Target: an elastic constant C11 of 425.1 GPa, within 10.0 GPa, among 12 crystals that contain molybdenum. Candidates are run one by one with PET-MAD-S 1.6 in UPET 0.3.1.

Known mean nearest-neighbour distance of the candidates, from earlier calculations, is listed below.

```
candidate                  mean nearest-neighbour distance (Å)
YInMoSiS8 (I-4m2)                                         2.26
HfMo5N6 (P-6m2)                                           2.17
SrMoO3 (cubic perovskite)                                 2.15
Ti2TaMo3 (P4/mmm)                                         2.76
HfMoC2 (P4/mmm)                                           2.23
WMo3N4 (P-6m2)                                            2.15
Re2MoO9 (P-3m1)                                           1.86
MoO3 (ReO3 type)                                          1.90
Li2MoGeS6 (R-3)                                           2.39
MoSiGe (I4mm)                                             2.60
Mo3Si5C8 (P3m1)                                           1.91
WMoC (R3m)                                                2.14
```

Earlier results show a pattern for crystals that contain molybdenum. Those with a larger mean nearest-neighbour distance mostly have a lower elastic constant C11, which guides the next pick.

The search starts with MoO3, which gives 532.9 GPa. Above the target. A larger mean nearest-neighbour distance is tried with WMoC (2.14 Å), which gives 456.1 GPa. A linear estimate gives a mean nearest-neighbour distance of about 2.24 Å. The closest remaining candidate is HfMoC2, at 2.23 Å, with 423.4 GPa. With this result the search is complete: this crystal meets 425.1 GPa.